### Finding the thickness of a film with (110) faces that gives Li2AlAg (F-43m) a chosen mean nearest-neighbour distance

Suppose we want the mean nearest-neighbour distance of Li2AlAg (F-43m) to be 2.6303 Å, within 0.0020 Å. At which thickness of a film with (110) faces does this happen? We find out through calculations with PBEsol, run in GPAW 26.7.0. Only 4.4, 6.6, 8.8 and 11 Å are available as settings for the runs, and any answer must be chosen from among them.

Our first calculation, at 8.8 Å, yields 2.6205 Å. That lies below the target, and one run alone cannot tell us the direction. A second run at 11 Å gives 2.6304 Å. The result lies within the tolerance, which means the search is finished. Reaching 2.6303 Å took two runs.